The aim here is to find the thickness of a film with (100) faces at which the mean nearest-neighbour distance of TaNbN2 (Amm2) reaches 2.165 Å, to within 0.004 Å. This was done with calculations using PBE in GPAW 26.7.0. Because the available runs cover just 4.4, 7.4, 10.3 and 13.3 Å, the question can only be answered to the resolution of these settings.

A first run was made at 13.3 Å, and the result is 2.179 Å. The first run used the setting at one end of the available range, and the value it gave was too high. This meant that only the settings on one side of it were left to try, so the next run used 10.3 Å, which gave 2.167 Å. This is close enough to 2.165 Å to meet the tolerance, and so the search ended.